## Locating the strain along [110] under uniaxial stress at which BAsO4 (I-4) attains a given minimum direct gap

The aim was to find the strain along [110] under uniaxial stress for which BAsO4 (I-4) has a minimum direct gap of 4.731 eV, to a tolerance of 0.005 eV. Calculations were carried out with PBE in VASP. Runs are available at 0, +1, +2 and +3 % and at no other settings.

At +3 %, the initial run gave a value of 4.627 eV. The result at the limiting setting was too low, which left a single direction open for the search. The value obtained with +1 % was 4.698 eV. A straight line through the last two points reaches the target at about +0.1 %. The nearest available setting is 0 %, which gave 4.728 eV. With this value inside the tolerance, the search was concluded.

For reference, the runs described above are summarised below in chronological order.

```
strain (%)  minimum direct gap (eV)
3                             4.627
1                             4.698
0                             4.728
```